The volume per atom of Lu2ScAlO6 (C2/m) depends on the strain along [010] under uniaxial stress. Which strain along [010] under uniaxial stress gives 10.84 Å³, within 0.02 Å³? PBEsol calculations in VASP 6.6.1 are used to find out. Runs are available only at -3, -1.5, 0, +1.5 and +3 %.

First run: 0 %, giving 11.03 Å³. So far the value is too high. The search moves to -1.5 % because stretching a crystal usually gives it more volume. Result: 10.94 Å³. A straight line through the two latest runs meets the target at about -3.2 %. At -3 %, the nearest setting, the run gives 10.85 Å³. That is close enough to 10.84 Å³. Search done after three runs.

The table below gives every run described above, in order.

```
strain (%)	volume per atom (Å³)
0	11.03
-1.5	10.94
-3	10.85
```